The aim is to find the biaxial strain in the (0001) plane at which AlBiO3 (R3c) has a minimum direct gap of 2.909 eV (tolerance 0.005 eV). Calculations were run with PBEsol in GPAW. The available settings are limited to -3, -2, -1 and 0 %.

The first run, at 0 %, gives 2.939 eV. The first run used a setting at one end of the available range, and its value was too high. Only settings on one side therefore remain, and the next is −1 %, which gives 2.909 eV. As this is close enough to the target of 2.909 eV, no further runs were needed.